For AsPN2Cl4 (Cm), we vary the strain along [010] under uniaxial stress until the volume per atom matches 24.9 Å³ to within 0.1 Å³, calculated with PBE+D3(BJ) in VASP. Calculations are available only at 0, +1.5, +3 and +4.5 %.

At 0 %, the initial calculation yields 23.8 Å³.

The value obtained so far is too low. It is known that stretching a crystal usually gives it more volume, so the search moves to +1.5 % and obtains 24.2 Å³.

Drawing a straight line through the last two results points to about +4.1 %. The run at +4.5 %, closest to this, gives 24.9 Å³.

The result is close enough to the target of 24.9 Å³, so no further runs are needed.